At which share of Si replaced by Ge does the mean nearest-neighbour distance of CdSiAsP (Cc) come to 2.4148 Å, within a tolerance of 0.0030 Å? Calculations with PBEsol, carried out in VASP, are used to answer this. Runs were possible at 0, 25, 50, 75 and 100 % only, and the discussion below is confined to these settings.

The search begins at 75 %, where the result is 2.3889 Å. The value lies below the target. To establish the direction of the dependence, the calculation is repeated at 50 %, where the result is 2.3655 Å.

The previous step took the value further from the target. Reversing direction, a run at 100 % yields 2.4142 Å. The deviation from the target is within the tolerance. The search is accordingly complete after three runs.